We seek, among 8 iridium-doped crystals, a crystal whose change in volume per atom equals -2.900 % to within 0.100 %, calculating the change in volume per atom of each candidate in turn with the unnamed code using rVV10. As a starting point, the distance to the site's neighbours of every candidate is available from earlier calculations, and these values are given in the following table.

```
candidate  crystal structure                      defect  mean distance to neighbours (Å)
SnSe2              CdI2 type  Ir-doped, cell of 27 atoms                            2.549
WSe2                P6_3/mmc  Ir-doped, cell of 24 atoms                            2.617
InSe                     R3m  Ir-doped, cell of 28 atoms                            2.505
SnS2               CdI2 type  Ir-doped, cell of 27 atoms                            2.415
MoSe2               P6_3/mmc  Ir-doped, cell of 24 atoms                            2.590
PtSe2              CdI2 type  Ir-doped, cell of 54 atoms                            2.539
HfS2               CdI2 type  Ir-doped, cell of 27 atoms                            2.478
Ge2Sb2Te5              P-3m1  Ir-doped, cell of 36 atoms                            2.761
```

Earlier results for iridium-doped crystals show that those with a larger distance to the site's neighbours mostly have a larger change in volume per atom, and this trend guided the choice of candidates.

Beginning with Ir-doped WSe2, one obtains a change in volume per atom of 0.688 %. As the result exceeds the target, the search turns to a crystal with a smaller distance to the site's neighbours, namely Ir-doped SnS2 (2.415 Å), and obtains -3.249 %. Since the target is undershot, the next candidate is Ir-doped InSe, whose distance to the site's neighbours is larger at 2.505 Å, and it returns -1.161 %. Because the last value is too high, Ir-doped HfS2 is chosen next for its smaller distance to the site's neighbours of 2.478 Å, yielding -2.833 %. This value matches the target of -2.900 % within the tolerance, so this crystal is the one sought.